The exercise asked which of 8 crystals of space group I-42d had an effective electron mass of 0.125 mₑ, within 0.009 mₑ. The effective electron mass was calculated with PBE in GPAW 26.7.0, one candidate at a time. The calculations started from structures that had been relaxed with PBEsol.

Earlier calculations had given the minimum direct gap for every candidate. These values are collected in the following table.

| candidate | minimum direct gap (eV) |
|---|---|
| RbInS2 | 2.0 |
| CdGeP2 | 0.9 |
| MgGeP2 | 1.4 |
| ScInN2 | 2.4 |
| BeSiN2 | 3.6 |
| ZnSiAs2 | 1.2 |
| ZnSiP2 | 1.3 |
| ZnGeP2 | 1.4 |

The choice was guided by earlier results for crystals of space group I-42d: among them, a larger minimum direct gap mostly came with a larger effective electron mass.

Starting with ZnGeP2, we found an effective electron mass of 0.362 mₑ. The last value exceeded the target, so CdGeP2, with its smaller minimum direct gap of 0.9 eV, was calculated next, giving 0.081 mₑ. According to a straight line through the two latest points, the target corresponded to a minimum direct gap near 1.0 eV. We chose ZnSiAs2, whose minimum direct gap of 1.2 eV came closest, and obtained 0.127 mₑ. With 0.127 mₑ, ZnSiAs2 met the target of 0.125 mₑ, after three runs.